Search over pressure for ZrRuAs (P-62m), target shortest interatomic distance 2.496 Å within 0.002 Å, using PBEsol in the unnamed plane-wave code. Choice of setting is restricted to -2, -1, 0, 0.3, 0.7, 1.5, 3, 5, 7.5 and 10 GPa.

Beginning at -2 GPa: 2.523 Å.

The value is too high. Since pressure usually brings the atoms closer together, the next setting is -1 GPa, which gives 2.519 Å.

The last two points, joined by a straight line, give about 4.75 GPa. Closest available is 5 GPa, giving 2.497 Å.

This lies within tolerance. No further runs are needed.